Question: at which biaxial strain in the (10-10) plane does the in-plane stress of Ti3Nb2Al3 (P6_3/mcm) reach -2.66 GPa, within 0.20 GPa? Answered by calculations with PBEsol in VASP. Available settings for the runs: -1.5, -0.75, +0.75 and +1.5 %. No other values can be run.

Initial setting -0.75 %. Result: -1.21 GPa. With the value too high, -1.5 % is taken next, since more stretching needs more tensile stress. Obtained: -2.63 GPa. That meets the target -2.66 GPa within tolerance. Search stopped after two runs.